What biaxial strain in the (001) plane brings the density of BaCuTe2 (P4/nmm) to 6.358 g/cm³, within 0.007 g/cm³? This was settled by calculations with PBEsol, using the unnamed code. Calculations are restricted to the settings -0.5, 0, +0.5 and +1 %, and no others can be run.

The first run, at +0.5 %, gave 6.398 g/cm³. So far the value is too high. The next setting, +1 %, was picked on the side indicated by the fact that stretching a crystal usually lowers its density, and it gave 6.356 g/cm³. This lies within the tolerance, and the search was stopped after two runs. An interpolation between the runs places exactly 6.358 g/cm³ at about +0.976 %.